**Density of GaInSbAs (C2/m) as a function of pressure**

This search looks for the pressure that gives GaInSbAs (C2/m) a density of 7.45 g/cm³, with a tolerance of 0.03 g/cm³. All runs use PBEsol in VASP. Runs are available only at 0, 2, 4 and 6 GPa.

The first run, at 0 GPa, gives 7.05 g/cm³. So far the value was too low. The next setting, 4 GPa, lies on the side indicated by the fact that pressure raises the density. Its result was 7.44 g/cm³. This lies within the tolerance of the target, so the search ends.